The pressure at which the Fermi velocity of GaAs (NiAs type) comes to 9.592 ×10⁵ m/s, within 0.040 ×10⁵ m/s, is sought. Calculations were performed with r2SCAN in VASP 6.6.1. All calculations were performed on structures previously relaxed with PBEsol. No settings other than 0, 4, 8 and 12 GPa were considered in the calculations.

A first run is made at 4 GPa. It gives 9.062 ×10⁵ m/s. As the value is too low and a single run gives no direction, a further run at 8 GPa is required. It gives 9.308 ×10⁵ m/s. A linear estimate through the last two results gives about 12.6 GPa. The closest available setting, 12 GPa, is used next and yields 9.581 ×10⁵ m/s. The target 9.592 ×10⁵ m/s is thereby reached within the tolerance, and no further runs were made.

The runs are summarized in the following table in the order in which they were made.

| pressure (GPa) | mean Fermi velocity (×10⁵ m/s) |
|---|---|
| 4 | 9.062 |
| 8 | 9.308 |
| 12 | 9.581 |